Goal: find the biaxial strain in its plane at which the film height of SrZrTe6 (single layer) equals 9.064 Å to within 0.006 Å. Method: PBEsol calculations in VASP 6.6.1. Runs can be done at -0.75, 0, +0.75 and +1.5 %, and at no other setting.

Starting at 0 %, the calculation gives 9.143 Å.

Too high. A single run does not say which way to change the setting, so the next run is at -0.75 %. It gives 9.186 Å.

A straight line through the last two runs reaches the target at about +1.38 %. The nearest available setting is +1.5 %, and it gives 9.061 Å.

This lies within the tolerance around the target, and the search is complete after three runs.